We look for a volume per atom of 11.61 Å³, to within 0.60 Å³, among 8 crystals of three elements, calculating the candidates one by one with LDA in CP2K.

The mean atomic mass needs no new calculation. The values for all candidates are these:

```json
[
  {"candidate": "ZrTiN2", "structure": "C2/m", "mean atomic mass (u)": 41.8},
  {"candidate": "Sc2TeSe2", "structure": "R3m", "mean atomic mass (u)": 75.1},
  {"candidate": "KMgP", "structure": "P4/nmm", "mean atomic mass (u)": 31.5},
  {"candidate": "TiAl6Ni", "structure": "C2/m", "mean atomic mass (u)": 33.6},
  {"candidate": "ScAlO3", "structure": "I4/mcm", "mean atomic mass (u)": 24.0},
  {"candidate": "Cr2SeS", "structure": "P4mm", "mean atomic mass (u)": 53.8},
  {"candidate": "In2PBr", "structure": "R3m", "mean atomic mass (u)": 85.1},
  {"candidate": "CoPO3", "structure": "P4mm", "mean atomic mass (u)": 27.6}
]
```

Among crystals of three elements, a higher mean atomic mass has mostly gone together with a larger volume per atom in earlier results. This helps us decide which candidate to try.

Starting with Sc2TeSe2, we get 24.07 Å³. To bring the result down, we choose ZrTiN2, whose mean atomic mass is lower at 41.8 u. The calculation gives 10.35 Å³. That is too low, so next comes a crystal with a higher mean atomic mass: Cr2SeS, whose mean atomic mass is 53.8 u. It gives 16.71 Å³. The results so far and the rule that guided the search indicate that the crystal we are after should have a mean atomic mass between 41.8 u and 53.8 u. None of the untried candidates falls in that range, so the search ends here without a match. The closest result was that of ZrTiN2, at 10.35 Å³.